Finding the right strain along [010] under uniaxial stress for a chosen volume per atom in TiSi2O6 (C2)

The question is simple: for which strain along [010] under uniaxial stress does the volume per atom of TiSi2O6 (C2) come to 14.474 Å³, within a margin of 0.030 Å³? Calculations with r2SCAN in VASP 6.6.1 supply the answer. The calculations can only be run at a fixed set of settings, however: -2, -1, 0, +1 and +2 %.

The opening run is made at -1 % and returns 14.202 Å³.
Because stretching a crystal usually gives it more volume, a value that is too low points towards +1 %. Running that setting yields 14.469 Å³.
This falls within the tolerance of the target, and the search ends after two runs.